We are looking among 11 crystals of three elements for one with a mean nearest-neighbour distance of 2.520 Å, give or take 0.040 Å. Each candidate is calculated separately with MACE-MPA-0 in MACE 0.3.16.

For all candidates the mean atomic mass is known in advance:

```
candidate  structure  mean atomic mass (u)
ScZrCu2       P4/mmm                 65.82
GaInN2           R3m                 53.14
CdFe2O4       spinel                 41.16
NbVNi6          Pmm2                 62.00
ScMnAu4         C2/m                147.96
LaBO3         P2_1/m                 39.54
ZrMo2N3        P-3m1                 54.19
LaScTe        P4/nmm                103.82
Si6GeSn         P3m1                 44.98
CdSnSe2         R-3m                 97.27
Nb2CN           R-3m                 52.96
```

We can use what is known for crystals of three elements. In earlier results, those with a higher mean atomic mass mostly had a larger mean nearest-neighbour distance, so that is how we pick. The first calculation, for CdFe2O4, gives a mean nearest-neighbour distance of 2.089 Å. That is too low, so the next pick has a higher mean atomic mass: ScZrCu2, at 65.82 u. It gives 2.812 Å. A linear estimate through the last two points suggests a mean atomic mass near 55.86 u. ZrMo2N3, with 54.19 u, is the nearest candidate left, and it gives 2.186 Å. From the last two results, a straight line gives a mean atomic mass of about 60.40 u. Closest among the rest is NbVNi6 at 62.00 u, which gives 2.496 Å. That is close enough to 2.520 Å. This crystal is the answer, and the search took four runs.